**Determination of the strain along [010] under uniaxial stress at which Ce2Br3Cl3 (Pm) attains a specified mean nearest-neighbour distance**

This entry determines, by calculations with PBE in VASP, the strain along [010] under uniaxial stress that brings the mean nearest-neighbour distance of Ce2Br3Cl3 (Pm) to 2.923 Å within 0.002 Å. Results can be obtained at -3.6, -2.4, -1.2 and 0 % and at no other setting.

The first calculation, at 0 %, yields 2.963 Å. Given that stretching a crystal usually moves its atoms apart, a value that is too high points towards -1.2 %. The run at that setting gives 2.949 Å. The straight line through the two most recent results meets the target at about -3.4 %. The nearest possible setting is -3.6 %, and it gives 2.922 Å. This falls within the tolerance of the target, so the search ends.